Question: which of 10 crystals of three elements has an energy of the first bright exciton of 4.61 eV, within 0.20 eV? The energy of the first bright exciton is calculated for one candidate at a time, with G0W0+BSE in VASP 6.6.1. Structures used here were first relaxed at the r2SCAN level. Known mean atomic masses of the candidates:

```
candidate          mean atomic mass (u)
LiAlO2 (I4_1/amd)                  16.5
CaMoO4 (I4_1/a)                    33.3
ZrSiO4 (I4_1/amd)                  30.6
ZrSnS4 (I-4)                       56.4
ScAl3N4 (P3m1)                     22.7
BaWO4 (I4_1/a)                     64.2
BaCN2 (R-3m)                       44.3
HfSnS4 (I-4)                       70.9
RbReO4 (I4_1/a)                    55.9
BaWS4 (I4_1/a)                     74.9
```

Guide for the choice: in earlier results for crystals of three elements, a higher mean atomic mass mostly comes with a lower energy of the first bright exciton.

First candidate: BaWS4, with an energy of the first bright exciton of 2.58 eV. The result is below target. Next comes RbReO4, whose mean atomic mass is lower at 55.9 u, and it gives 4.42 eV. This crystal fits the target, and the search ends after two runs.